### A prescribed in-plane stress for Zr2Hf3C2N3 (R3m) and the biaxial strain in the (0001) plane required to reach it

Calculations with PW91, performed with SIESTA 5.4.2, are used to establish at which biaxial strain in the (0001) plane the in-plane stress of Zr2Hf3C2N3 (R3m) comes to 3.5 GPa within 0.8 GPa. The settings open to calculation are restricted to -1.6, -0.8, +0.8 and +1.6 %.

At -0.8 %, the first run yields -4.2 GPa. The value obtained so far is too low. Since more stretching needs more tensile stress, the next run is made at +1.6 %, which gives 7.8 GPa. A linear estimate from the last two runs places the target at about +0.74 %. The run is therefore made at +0.8 %, the nearest available setting, and yields 4.0 GPa. This value lies within the tolerance of the target, so the search is concluded after three runs.